Calculations with PBEsol in the unnamed code, one candidate at a time, are to find which of 9 crystals of space group R3m has a transverse speed of sound of 4.15 km/s within 0.03 km/s.

The mean atomic mass of each candidate is already known and is listed below.

| candidate | mean atomic mass (u) |
|---|---|
| Ga5SbAs3P | 72.6 |
| Cd3HgTe3S | 119.1 |
| Ga7Sb3As4 | 82.4 |
| ZnAlSeN | 46.3 |
| Al4GaP5 | 33.3 |
| ZrVC | 51.4 |
| Zn3CdSeS3 | 60.5 |
| ZnSe | 72.2 |
| In5AsP3N | 75.6 |

Earlier results for crystals of space group R3m show that those with a higher mean atomic mass mostly have a lower transverse speed of sound. The choice of candidate follows this rule.

First, ZnSe is calculated, giving 2.30 km/s. Since the result is too low, Al4GaP5 is taken next, with its lower mean atomic mass of 33.3 u. It gives 4.17 km/s. The crystal sought is thus found, its value meeting the target of 4.15 km/s within the tolerance.